Aim: a crystal among 16 crystals that contain cadmium with a bulk modulus of 63.80 GPa, within 1.00 GPa. Method: Stillinger-Weber in LAMMPS, one candidate at a time. Known values of the mean nearest-neighbour distance, from earlier calculations, for each candidate:

```
candidate            mean nearest-neighbour distance (Å)
Cd6Te4SeS (Cm)                                     2.671
Cd4TeS3 (P-43m)                                    2.578
Zn7CdTe4Se2S2 (Pm)                                 2.505
Cd2HgTe3 (I-4m2)                                   2.801
Zn3Cd5Te2Se2S4 (Cm)                                2.477
Zn5CdTe3Se3 (P3m1)                                 2.530
ZnCdHg2SeS3 (Pmm2)                                 2.460
Cd3HgSe4 (P-43m)                                   2.622
Zn3Cd5Te8 (Cm)                                     2.705
ZnCdHgS3 (Imm2)                                    2.442
Cd2HgSe2S (Imm2)                                   2.580
Cd4Te3Se (Pmm2)                                    2.717
Cd3TeSeS (Cm)                                      2.597
ZnCdHg2S4 (P-42m)                                  2.437
ZnCdHgS3 (Cm)                                      2.411
Zn3CdHg2S6 (P1)                                    2.394
```

I guide the choice by a trend seen in earlier results for crystals that contain cadmium: those with a larger mean nearest-neighbour distance mostly have a lower bulk modulus.

My first calculation is for Zn3CdHg2S6. It gives 70.47 GPa. Too high. The next candidate has a larger mean nearest-neighbour distance: ZnCdHg2SeS3 (2.460 Å). The result is 63.52 GPa. This crystal is the one I was looking for, so the search ends here.